Goal: a minimum direct gap of 2.6 eV, within 0.1 eV, among 11 crystals that contain aluminium. Candidates are run singly with PBE in VASP 6.6.1.

The mean nearest-neighbour distance of each candidate is known from earlier calculations and is listed below.

| candidate | structure | mean nearest-neighbour distance (Å) |
|---|---|---|
| Sc5AlN6 | P31m | 2.062 |
| AlAuAsCl | R3m | 2.313 |
| ZnAl2P2I2 | C2 | 2.435 |
| Sc3AlN4 | Pm | 2.042 |
| Al12SbAs9P2 | Pm | 2.454 |
| NaLaAl2As2 | Pm | 2.707 |
| Al5AgS8 | F-43m | 2.359 |
| YAlN2 | R-3m | 2.219 |
| ZnAlInO4 | Imma | 1.993 |
| Sc3Al2BN6 | P3m1 | 1.880 |
| KHf2AlS5O | Amm2 | 2.307 |

Earlier results for crystals that contain aluminium show that those with a larger mean nearest-neighbour distance mostly have a smaller minimum direct gap. This guides the choice of the next candidate.

1. The search starts with YAlN2: minimum direct gap is 2.1 eV.
2. To raise the value, Sc3AlN4 (mean nearest-neighbour distance 2.042 Å, so smaller) is tried: 1.7 eV.
3. For Sc3AlN4, the result departs from the target despite its mean nearest-neighbour distance. The search goes on. To raise the value, Sc3Al2BN6 (mean nearest-neighbour distance 1.880 Å, so smaller) is tried: 2.7 eV.

With this result inside the tolerance, this crystal is the answer. The search ends.